**Which of the films that contain selenium has the wanted work function?**

In this exercise, the work function of 12 films that contain selenium is calculated one at a time with PBEsol in VASP 6.6.1 until one comes within 0.1 eV of 3.6 eV. Earlier calculations give the mean nearest-neighbour distance of each candidate, listed in the table below.

```
candidate         crystal structure                     film  mean nearest-neighbour distance (Å)
LaSe(110)                 rock salt                    6.4 Å                                 2.94
Ni2SeS(11-20)                 P-6m2                    7.0 Å                                 2.22
Pb5SeS4(11-20)                 R-3m                    6.3 Å                                 2.75
PtTeSe(11-20)                  P3m1                    9.8 Å                                 2.50
TiSe(001)                      Pnma                    9.3 Å                                 2.49
Sn4PbSe5(100)                I4/mmm                    6.3 Å                                 2.82
Ta2Se2O3(010)                     –  13 Å, Se at the surface                                 2.11
Ni3SeS2(001)                      –  14 Å, Se at the surface                                 2.25
CoPtSeO(11-20)                  R3m                    9.2 Å                                 2.00
CdSnSe2(110)                 P4/mmm                    8.7 Å                                 2.81
Pd3Te4Se2(10-10)                  –  10 Å, Se at the surface                                 2.60
Rb2Pd3Se4(010)                 Fddd                    5.5 Å                                 2.61
```

Among films that contain selenium, earlier results show that a larger mean nearest-neighbour distance mostly goes with a smaller work function. We use this to choose the next candidate.

1. The first candidate is CoPtSeO(11-20), with a work function of 5.1 eV.
2. Since the result is too high, we pick a crystal with a larger mean nearest-neighbour distance, namely Rb2Pd3Se4(010) (2.61 Å), and get 3.6 eV.

This crystal matches the target of 3.6 eV within the tolerance, so it is the one we were looking for.